The aim of this part of the work was to locate the strain along [001] under uniaxial stress for which the transverse strain of Ga4SnSe7 (Pc) equals 0.223 % within a tolerance of 0.020 %. The calculations were carried out with r2SCAN in VASP 6.6.1. Since runs are possible only at -1, -0.5, +0.5 and +1 %, the answer is restricted to these values.

The first calculation, at +0.5 %, gives -0.100 %. It is known that a crystal that is stretched in one direction usually shrinks across it. As the current result was too low, this pointed to -1 % as the next setting, and the run there gave 0.216 %. The result is thus within the tolerance, and the search concluded after two runs in total.